Using r2SCAN in the unnamed plane-wave code, we look for the strain along [100] under uniaxial stress at which Ba2ZrTiO6 (P4/mmm) reaches a density of 6.174 g/cm³, allowing 0.006 g/cm³ either way. Only a fixed set of settings is available for runs, namely -2, -1, 0, +1 and +2 %.

Our first run is at +2 %, with a result of 6.076 g/cm³. Given that stretching a crystal usually lowers its density, and with the last value too low, the search moves on to 0 %. That run gives 6.142 g/cm³.

From a straight line through the last two points, the target should be at roughly −1.0 %. At −1 %, the nearest setting, we get 6.173 g/cm³. This falls inside the tolerance, so the search is finished.